Among 13 crystals that contain gallium, we seek one with a formation energy of -0.6745 eV/atom within 0.0400 eV/atom. The formation energy is calculated for one candidate at a time with PBEsol in VASP 6.6.1. Previously calculated values of the mean nearest-neighbour distance are available for all candidates and are reported in the table that follows.

\begin{tabular}{lr}
\hline
candidate & mean nearest-neighbour distance (Å) \\
\hline
GaInAsP (Pmm2) & 2.450 \\
Ga2In4Sb5P (P3m1) & 2.663 \\
GaIn2AsP2 (Cc) & 2.434 \\
Zn2GaAgS4 (I-42m) & 2.318 \\
Al3Ga3PN5 (Cm) & 1.944 \\
GaIn5Bi6 (P-4m2) & 3.088 \\
Zn3GaNi3Bi (Amm2) & 2.500 \\
Ga5InP6 (R3) & 2.367 \\
K4TaGaCl12 (R-3m) & 2.529 \\
Al4GaSb5 (R3m) & 2.664 \\
GaNi2Sb (Pmn2\_1) & 2.419 \\
YScGa2N4 (R-3m) & 2.207 \\
GaIn4Sb4As (R-3m) & 2.899 \\
\hline
\end{tabular}

Among crystals that contain gallium, previous calculations indicate that a larger mean nearest-neighbour distance generally accompanies a higher formation energy, and the selection is made accordingly.

For the first candidate, YScGa2N4, the calculation yields -0.9907 eV/atom. The result being too low, the search proceeds to GaNi2Sb, whose mean nearest-neighbour distance of 2.419 Å is larger. It returns -0.2935 eV/atom. A linear estimate places the target at a mean nearest-neighbour distance of about 2.303 Å. Among the candidates still available, Zn2GaAgS4 (2.318 Å) lies nearest and returns -0.6629 eV/atom. Its result meets the target of -0.6745 eV/atom, so this is the crystal that was looked for.